**Which biaxial strain in the (001) plane gives Bi4BrCl3O4 (Amm2) the wanted band gap**

Question: which biaxial strain in the (001) plane brings the band gap of Bi4BrCl3O4 (Amm2) to 2.342 eV, within 0.020 eV? Method: vdW-DF2 in SIESTA. PBE+D3(BJ) was used for the preceding structure relaxation. No setting other than -3, -1.5, 0, +1.5 and +3 % is open for a run.

The first calculation is done at 0 %. It gives 2.456 eV. This is too high. One run does not show which way to go, so a second run is made at −1.5 %. It gives 2.559 eV. The next setting comes from a straight line through the last two runs, which gives about +1.7 %. The nearest available choice is +1.5 %. The run there gives 2.350 eV. This lies close enough to the target of 2.342 eV. The search stops after three runs.